Our target is a maximum zone-centre phonon frequency without LO shift of 260.83 cm⁻¹, within 20.00 cm⁻¹, among 13 crystals of space group R3m. Candidates are calculated one at a time with PET-OMAD-S in UPET 0.3.1. For reference, the table below lists the bulk modulus of each candidate, taken from earlier calculations.

| candidate | bulk modulus (GPa) |
|---|---|
| YSc2InN4 | 184 |
| B5P3N2 | 202 |
| ZnAl4As4S | 68 |
| GePb2C | 51 |
| CdHg4Te4Se | 42 |
| NbVCO | 224 |
| Al2GaInP4 | 76 |
| MgHgSe2 | 47 |
| Si6SnPb | 68 |
| ZnHgSe2 | 55 |
| ZrNbSiC | 162 |
| In5As2PN2 | 72 |
| Si3Ge | 82 |

Among crystals of space group R3m, a higher bulk modulus has mostly gone together with a higher maximum zone-centre phonon frequency without LO shift in earlier results. This trend guides which candidate we try next. Calculating In5As2PN2 first, we find a maximum zone-centre phonon frequency without LO shift of 512.41 cm⁻¹. Being above the target, this calls for a candidate with a lower bulk modulus. CdHg4Te4Se, at 42 GPa, gives 160.83 cm⁻¹. The last two results, joined by a straight line, suggest a bulk modulus of about 51 GPa. Among the remaining crystals, GePb2C with 51 GPa is closest. Its result is 441.30 cm⁻¹. To bring the result down, we pick a crystal with a lower bulk modulus, namely MgHgSe2 (47 GPa), and obtain 266.28 cm⁻¹. The result falls within the tolerance, so this is the crystal the search was after.